The task is to find the strain along [0001] under uniaxial stress at which Ta4WN5 (P-6m2) has a volume per atom of 10.76 Å³, within 0.01 Å³. I use r2SCAN calculations in VASP 6.6.1 for it. The available runs cover -2, -1, 0, +1 and +2 %, with nothing in between.

I start at +2 % and get 10.82 Å³. The value so far is too high. Since stretching a crystal usually gives it more volume, I move to +1 %, which gives 10.76 Å³. That result is close enough to 10.76 Å³, and the search ends after two runs.